# Locating a wanted minimum direct gap among crystals of space group Pmc2_1

Calculations with r2SCAN in the unnamed plane-wave code search 11 crystals of space group Pmc2_1 for a minimum direct gap of 2.11 eV, within 0.10 eV, one candidate at a time.

Earlier calculations give the mean nearest-neighbour distance of each candidate, as the table below lists.

<table>
<tr><th>candidate</th><th>mean nearest-neighbour distance (Å)</th></tr>
<tr><td>AlInP2</td><td>2.41</td></tr>
<tr><td>TaNbO5</td><td>1.85</td></tr>
<tr><td>ZrTiO4</td><td>1.90</td></tr>
<tr><td>CdPbTe2</td><td>2.89</td></tr>
<tr><td>HfTiO4</td><td>1.89</td></tr>
<tr><td>ZnCdTe2</td><td>2.70</td></tr>
<tr><td>ZnBeS2</td><td>2.17</td></tr>
<tr><td>WSnO5</td><td>1.84</td></tr>
<tr><td>K2SrCdSb2</td><td>3.20</td></tr>
<tr><td>Na2SrCdSb2</td><td>3.09</td></tr>
<tr><td>ZnBeSe2</td><td>2.29</td></tr>
</table>

For crystals of space group Pmc2_1, earlier results link a larger mean nearest-neighbour distance to a smaller minimum direct gap in most cases, and the search relies on this link.

First in line is Na2SrCdSb2, with a calculated minimum direct gap of 0.64 eV.

The result falls short of the target. We turn to a crystal with a smaller mean nearest-neighbour distance, AlInP2 with 2.41 Å, and obtain 2.05 eV.

This meets the target of 2.11 eV, so this crystal is the one sought.